Goal: a mean nearest-neighbour distance of 2.3613 Å, within 0.0300 Å, among 12 crystals of four elements. Candidates are run singly with PET-OMAD-S in UPET.

The candidates, with their known mean atomic mass:

| candidate | mean atomic mass (u) |
|---|---|
| GaInCu2S4 (I-4) | 54.98 |
| Y3ZnTlP4 (P-43m) | 73.37 |
| In4AsPN2 (I-42m) | 74.15 |
| TaWCN (Pmm2) | 97.70 |
| BaMg2BiAs (C2/m) | 93.97 |
| HfTi2CN2 (P3m1) | 52.37 |
| Li2CdSiO4 (C2/m) | 27.30 |
| TiTaAlC (P-6m2) | 66.95 |
| LaAlAu3Si (P2/m) | 130.81 |
| Ni3PdSi2Sn2 (Pm) | 72.01 |
| AlB5As2N4 (Cm) | 23.91 |
| TiSnPb2O6 (P2_1/c) | 67.70 |

Among crystals of four elements, a higher mean atomic mass has mostly gone with a larger mean nearest-neighbour distance in earlier results. The search uses this to choose candidates.

First run: Y3ZnTlP4, giving 2.6163 Å.

The value is too high. HfTi2CN2, whose mean atomic mass is lower at 52.37 u, gives 2.1477 Å.

From a straight line through the last two points, the target lies at a mean atomic mass of roughly 61.94 u. TiTaAlC, with 66.95 u, comes closest and gives 2.3004 Å.

Estimating linearly, the target corresponds to a mean atomic mass of about 72.76 u. Ni3PdSi2Sn2, at 72.01 u, is run next and gives 2.3626 Å.

With this result inside the tolerance, this crystal is the answer. The search ends.